The aim is to find the strain along [1-100] under uniaxial stress at which Mg2Cd3Ag3 (P-6m2) has a transverse strain of -0.22 % (within 0.04 %), using r2SCAN calculations carried out with VASP. Runs are restricted to -1.6, -0.8, +0.8 and +1.6 %.

The first run, at -1.6 %, gives 0.48 %.

It is known that a crystal that is stretched in one direction usually shrinks across it. With the current value too high, +0.8 % is chosen next and yields -0.21 %.

The result meets the target of -0.22 % within the tolerance, which ends the search.